Finding the strain along [110] under uniaxial stress that gives Cu2O (Pn-3m) a chosen transverse strain

Let me now determine at which strain along [110] under uniaxial stress the transverse strain of Cu2O (Pn-3m) equals 0.87 % to within 0.09 %. I calculate it with MACE-MPA-0, running MACE. For this question I work with the settings -2, -1, +1 and +2 % only, because those are the ones at which a run can be done.

The first run, at -1 %, gives 0.47 %.
The current result is too low. I use the fact that a crystal that is stretched in one direction usually shrinks across it, so -2 % is the natural next step. It gives 0.93 %.
The result lies within the tolerance of the target, so I am done after two runs.
Interpolating between the runs, I would expect exactly 0.87 % at about -1.87 %.